We searched among 10 crystals that contain zirconium for one with a Drude plasma energy of 4.478 eV, within 0.200 eV, calculating the Drude plasma energy with r2SCAN in VASP for one candidate at a time. The candidates and their Fermi velocity, taken from earlier calculations, are summarised in the following table.

```
candidate,structure,mean Fermi velocity (×10⁵ m/s)
ZrP2,P6/mmm,7.790
ZrWGe2,P-6m2,3.897
ZrAlCu2,Heusler,7.707
ZrC2,P6/mmm,8.630
ZrF2,I4/mmm,2.730
ZrN,rock salt,10.388
ZrWC2,P-6m2,3.064
ZrCl2,fluorite,1.376
ZrNbC,R3m,4.070
ZrHf2N,Cmmm,4.272
```

The choice of candidates was guided by earlier results for crystals that contain zirconium, in which a higher Fermi velocity mostly goes together with a higher Drude plasma energy.

For the first candidate, ZrCl2, we obtain a Drude plasma energy of 2.473 eV. As the value lies below the target, the search continued with ZrWGe2, which has a higher Fermi velocity of 3.897 ×10⁵ m/s and gives 4.630 eV. With agreement within the tolerance, this crystal is the one sought, found after two runs.